This search determines the pressure that brings the lattice parameter c of YTaO4 (P-4m2) to 5.435 Å (tolerance 0.007 Å). Each run is a PBE calculation in SIESTA. Runs are available only at 0, 2.5, 5, 7.5 and 10 GPa.

At 10 GPa, the starting point, the result is 5.292 Å. Because pressure usually shortens the lattice parameters, a value that is too low calls for a move toward 7.5 GPa. That run gives 5.323 Å. A linear estimate from the last two runs puts the target near -1.5 GPa. The closest setting available is 0 GPa, and it yields 5.432 Å. The result matches the target of 5.435 Å within the tolerance, so the search stops after three runs.

All runs are collected in the following table, in the order of calculation.

| pressure (GPa) | c (Å) |
|---|---|
| 10 | 5.292 |
| 7.5 | 5.323 |
| 0 | 5.432 |